This search looked among 8 crystals of space group P-43m that contain antimony for one with a minimum direct gap of 0.517 eV, within 0.040 eV. Candidates were calculated one after another using r2SCAN in the unnamed plane-wave code.

Values of the volume per atom were available from earlier calculations for all candidates. They are collected in the table below.

| candidate | volume per atom (Å³) |
|---|---|
| Ga4Sb3P | 26.49 |
| AlIn3Sb4 | 33.63 |
| Y4Sb2Te3 | 41.13 |
| Lu3YNi4Sb4 | 20.36 |
| Y4Sb2Se3 | 36.42 |
| Y4Sb2S3 | 34.03 |
| Al4Sb3As | 27.71 |
| Al4SbAs3 | 24.44 |

For crystals of space group P-43m that contain antimony, earlier results indicated that the minimum direct gap is mostly smaller where the volume per atom is larger. This was used to pick candidates.

First, Al4Sb3As was calculated, giving 1.310 eV. Since the value was too high, Y4Sb2Te3 was calculated next, as its volume per atom of 41.13 Å³ was larger. The result was 0.161 eV. A linear estimate from the last two results placed the target near a volume per atom of 36.97 Å³. The closest remaining candidate was Y4Sb2Se3, at 36.42 Å³, which gave 0.210 eV. The result was below the target, and the next candidate was chosen with a smaller volume per atom. This was AlIn3Sb4 (33.63 Å³), which gave 0.517 eV. The target of 0.517 eV was met by AlIn3Sb4, at 0.517 eV, after four runs.